This part looks for a crystal among 14 crystals that contain vanadium whose bulk modulus is 301.22 GPa, with a tolerance of 6.00 GPa. Candidates are calculated one after the other with SevenNet-l3i5, using SevenNet. The formation energy of each candidate is already known from earlier calculations and is listed in the table below.

```
candidate   structure  formation energy (eV/atom)
Zr2VMo2N5         R3m                       -0.97
VMnN2            R-3m                       -0.69
Hf3V2N5          Immm                       -1.46
HfVNi2         P4/mmm                       -0.27
Ti2TaVSi8        C222                       -0.53
TaVCo6          P-6m2                       -0.22
ZrTi2VN4         C2/m                       -1.53
V2N          I4_1/amd                       -0.92
VMo2Si6          Fmmm                       -0.48
TiNbVN3          Imm2                       -1.24
VSiGe            Fdd2                       -0.30
Ta3Nb4VN8          Cm                       -1.09
Ta2VWP4          P3m1                       -0.82
VZn3       Cu3Au type                       -0.05
```

Earlier results for crystals that contain vanadium show that those with a higher formation energy mostly have a lower value of the bulk modulus. This was used to guide the choice of candidates.

1. For the first candidate, V2N, the calculated bulk modulus is 268.15 GPa.
2. Since the result is below the target, a crystal with a lower formation energy is chosen next. This is TiNbVN3, whose formation energy is -1.24 eV/atom, and it gives 318.83 GPa.
3. The last two results give a straight line. The target lies at a formation energy of about -1.13 eV/atom. Of the candidates left, Ta3Nb4VN8 is closest (-1.09 eV/atom). It gives 304.63 GPa.

This matches the target of 301.22 GPa within the tolerance, so the search among the crystals ends here.